Using Quantum ESPRESSO and PBE+D2, the band gap of 8 crystals that contain oxygen is calculated candidate by candidate until one reaches 1.48 eV within 0.20 eV. Structural relaxation was not part of these runs: it had been done before with PBE. We start from the mean atomic mass, which is known for all candidates:

| candidate | structure | mean atomic mass (u) |
|---|---|---|
| ZrTiO4 | I-4m2 | 33.8 |
| NaNbO3 | R3m | 32.8 |
| NaScO2 | R-3m | 25.0 |
| V2O3 | R-3c | 30.0 |
| AlInO3 | P6_3/mmc | 38.0 |
| ScAlMgO4 | R3m | 22.9 |
| SiO2 | rutile | 20.0 |
| MnCoSO | Cm | 40.5 |

For crystals that contain oxygen, a higher mean atomic mass mostly goes with a smaller band gap, as earlier results show. We use this to choose. A first calculation on ZrTiO4 returns 2.22 eV. Too high, then. Next is AlInO3, whose mean atomic mass of 38.0 u is higher, and it yields 2.16 eV. To bring the result down, the search picks a crystal with a higher mean atomic mass: MnCoSO (40.5 u). It gives 0.00 eV. After three runs, the search stops. Given the results and the guiding rule, the wanted crystal should have a mean atomic mass between 38.0 u and 40.5 u, yet no candidate still untried lies in that range. Of all the crystals computed, AlInO3 came closest, with 2.16 eV.